### Selection among crystals that contain lutetium by maximum zone-centre phonon frequency without LO shift

A crystal with a maximum zone-centre phonon frequency without LO shift of 149.23 cm⁻¹ within 20.00 cm⁻¹ is sought among 8 crystals that contain lutetium. The calculations, performed one candidate at a time, employ r2SCAN in VASP 6.6.1. The volume per atom of each candidate, known from earlier calculations, is listed below.

```
candidate,structure,volume per atom (Å³)
Lu2O3,R3m,14.32
LuHg,CsCl type,23.78
LuC2,I4/mmm,12.79
LuScIn2N4,P2/m,12.58
LuNiSb,half-Heusler,20.18
LuS,rock salt,19.40
LuMgNO,P4/mmm,11.92
LuSc2N3,Immm,12.12
```

Within crystals that contain lutetium, a larger volume per atom has mostly been found together with a lower maximum zone-centre phonon frequency without LO shift in previous results, and this observation informs which candidate is examined next.

We begin with LuS, for which the maximum zone-centre phonon frequency without LO shift comes out as 284.37 cm⁻¹.

The result being too high, the search proceeds to LuNiSb, whose volume per atom of 20.18 Å³ is larger. It returns 189.40 cm⁻¹.

With the result too high, LuHg is selected for its larger volume per atom (23.78 Å³). Its calculated value is 56.33 cm⁻¹.

The search thus closes without a result. Within the framework of the guiding rule, the results indicate that the wanted crystal should have a volume per atom from 20.18 Å³ to 23.78 Å³, a range that contains none of the untried candidates. The closest result, obtained for LuNiSb, was 189.40 cm⁻¹.